Locating the strain along [001] under uniaxial stress at which HfCl4 (P2/c) reaches a set effective electron mass

The question for HfCl4 (P2/c) is which strain along [001] under uniaxial stress gives an effective electron mass of 2.537 mₑ within 0.007 mₑ. Runs with GLLB-SC in GPAW 26.7.0 settle it. Before these calculations, all structures were relaxed with a different method, PBE+D3(BJ). Runs are possible only at -1, -0.5, 0, +0.5 and +1 %, so the answer is limited to these settings.

At 0 %, the first result is 2.487 mₑ. Too low, but a single run does not tell us the direction. At +1 % the result is 2.553 mₑ. The target lies between the results at 0 % and +1 %, so we run at +0.5 %, which lies between them. It gives 2.516 mₑ. The search ends without a match. Settings +0.5 % and +1 % are neighbours, and their results enclose 2.537 mₑ, yet both fall outside the tolerance. Closest is +1 % at 2.553 mₑ. Linear interpolation puts the target near +0.78 %.